The question is which of 14 elemental crystals has an elastic constant C12 of 36.3 GPa, within 9.0 GPa. We calculate the elastic constant C12 with CHGNet 0.3.0 in the chgnet package, one candidate at a time.

Earlier calculations already give the volume per atom for every candidate. These values are collected here.

| candidate | structure | volume per atom (Å³) |
|---|---|---|
| Ru | hcp | 13.961 |
| Ru | fcc | 13.969 |
| Nb | bcc | 18.466 |
| Pt | fcc | 15.720 |
| Au | fcc | 18.150 |
| La | P6_3/mmc | 37.726 |
| Au | bcc | 18.182 |
| Fe | bcc | 11.540 |
| Ti | fcc | 17.436 |
| Co | fcc | 10.761 |
| Ag | bcc | 18.008 |
| Ta | bcc | 18.362 |
| Bi | bcc | 32.254 |
| As | bcc | 19.229 |

Within elemental crystals, earlier results link a larger volume per atom to a lower elastic constant C12 in most cases. This relation shapes the choice of candidates.

We started with Fe, which gives 108.3 GPa.

Since the value is too high, we picked Ta, which has a larger volume per atom of 18.362 Å³. The result is 179.6 GPa.

For Ta the value went the wrong way, which shows that the volume per atom alone does not decide the outcome. Since the value is too high, we picked Bi, which has a larger volume per atom of 32.254 Å³. The result is 52.2 GPa.

The result is above the target, which points to a crystal with a larger volume per atom. Next is La (37.726 Å³), giving 30.2 GPa.

The result lies close enough to 36.3 GPa, which makes this crystal the one we wanted. The search ended after four runs.